Calculations with r2SCAN in VASP were used to find the biaxial strain in the (0001) plane at which the minimum direct gap of Si (P6_3/mmc) is 1.530 eV, within 0.020 eV. Only -2.25, -1.5, -0.75 and 0 % can be run, and nothing in between.

Starting at 0 % gives 1.384 eV. Too low at the extreme setting means the remaining settings are all on one side. The next run uses -0.75 % and returns 1.522 eV. This meets the target within the tolerance. Total: two runs.